## Finding the strain along [110] under uniaxial stress at which Ta (bcc) reaches a set volume per atom

At which strain along [110] under uniaxial stress does the volume per atom of Ta (bcc) reach 18.32 Å³, within 0.01 Å³? We answer this with PBE calculations in VASP. Only the settings 0, +0.8, +1.6 and +2.4 % are available, so the search is limited to these values.

The first run, at 0 %, gives 18.28 Å³. Our value is too low, and stretching a crystal usually gives it more volume. The search therefore moves to +0.8 %, where we get 18.32 Å³. The value lies within the tolerance of the target, so no further runs are needed.